## Selecting from crystals that contain germanium by minimum direct gap

The task is to find, among 9 crystals that contain germanium, one whose minimum direct gap is 1.76 eV to within 0.10 eV. Each candidate is calculated in turn with PBEsol in SIESTA 5.4.2. Keep in mind that the structures were not relaxed with the same method: the relaxation was done with r2SCAN.

Here are the candidates together with their known mean atomic mass.

| candidate | structure | mean atomic mass (u) |
|---|---|---|
| Si3Ge2SnN8 | Pm | 32.88 |
| Si7Ge | P-43m | 33.65 |
| Si3GeSn2N8 | Pm | 36.17 |
| HfSi3Ge2N8 | Pm | 37.15 |
| ZrSiGeO6 | P2 | 31.99 |
| GeSnO4 | R-3m | 42.56 |
| YNbSiGeO8 | I-4m2 | 34.21 |
| SiGe | zinc blende | 50.36 |
| Ge3Te2Se | C2/m | 92.01 |

We can use what is known about crystals that contain germanium. In earlier results, those with a higher mean atomic mass mostly had a smaller minimum direct gap, and we choose the next candidate accordingly. For HfSi3Ge2N8, our first candidate, the calculation gives 2.61 eV. The result is above the target, so the next candidate should have a higher mean atomic mass. We take SiGe, whose mean atomic mass is 50.36 u, and get 1.75 eV. This crystal is the one we were looking for, since its result lies within the tolerance of the target.